The task is to find the thickness of a film with (100) faces at which K2S3 (Cmc2_1) has a band gap of 1.287 eV, to within 0.020 eV, using calculations with PBE in GPAW 26.7.0. For this task, the runs have been set up at 3.7, 7.3, 11 and 14.7 Å and at no other settings.

A first run at 11 Å gives a value of 1.353 eV. Because the result is too high and a single run says nothing about the direction, we add a run at 14.7 Å. The result is 1.293 eV. This result is within the tolerance, which completes the search.